Which of 12 crystals of three elements has an elastic constant C13 of 31 GPa, within 6 GPa? The elastic constant C13 is calculated for one candidate at a time with r2SCAN+D3(BJ)-ATM in the unnamed code. Previous calculations supply the volume per atom for all candidates. They are listed below.

| candidate | volume per atom (Å³) |
|---|---|
| SnSeS (P3m1) | 24.86 |
| Zn2SeS (P-4m2) | 20.87 |
| ZrSiO4 (P-42_1m) | 10.13 |
| TaNbN2 (P-6m2) | 10.57 |
| LiAlO2 (R-3m) | 7.92 |
| MgSiN2 (P3m1) | 10.72 |
| In2SeS (P3m1) | 28.23 |
| MoTeSe (R3m) | 23.09 |
| SnSiO4 (P-42_1m) | 9.77 |
| Al3Sb2As (P3m1) | 26.89 |
| TiAl2Ag (P4/mmm) | 15.91 |
| GeSeS (P3m1) | 21.51 |

Among crystals of three elements, a larger volume per atom has in earlier results mostly gone together with a lower elastic constant C13. The search draws on this tendency.

Starting with In2SeS, we obtain 11 GPa.

Since the value is too low, the next candidate should have a smaller volume per atom. For Al3Sb2As (26.89 Å³), the result is 30 GPa.

This lies within the tolerance. This crystal is the one that was sought.